Calculations with PBE in the unnamed code are used to find the share of Ni replaced by Cu at which the lattice parameter a of CoNi6Pt (P4/mmm) comes to 3.6066 Å, to within 0.0020 Å. Calculations are available only at 0, 16.7, 66.7, 91.7 and 100 %.

Initially, a run is made at 0 %. It returns 3.6023 Å.

A value that is too low at the very edge of the range leaves only one direction open. Accordingly, 16.7 % is tried next, with a result of 3.6133 Å.

Between the neighbouring settings 0 % and 16.7 % the result passes through 3.6066 Å, but neither setting gives a value within the tolerance. The closest result, 3.6023 Å, belongs to 0 %. A linear estimate places the target at about 6.5 %.